Which of 11 crystals with the rock-salt structure has a minimum direct gap of 3.6 eV, within 0.2 eV? To find out, we calculate the minimum direct gap with LDA (VWN) in FLEUR, one candidate at a time. The structures themselves were not relaxed in these calculations. That step had been done earlier with PBEsol. The table below gives the mean atomic mass, which is known for all candidates:

| candidate | mean atomic mass (u) |
|---|---|
| MgO | 20 |
| LiF | 13 |
| NaH | 12 |
| MgS | 28 |
| PbSe | 143 |
| BaSe | 108 |
| KI | 83 |
| AlN | 20 |
| KBr | 60 |
| PbTe | 167 |
| SrO | 52 |

For crystals with the rock-salt structure, earlier results show that mean atomic mass and minimum direct gap tend to move in opposite directions: a higher mean atomic mass mostly means a smaller minimum direct gap. We use this to pick the next candidate. The search begins with BaSe, giving 2.0 eV. Since the value falls short, we look for a lower mean atomic mass and choose KI, with 83 u. Its result is 3.7 eV. That settles it: this crystal is the one we were after.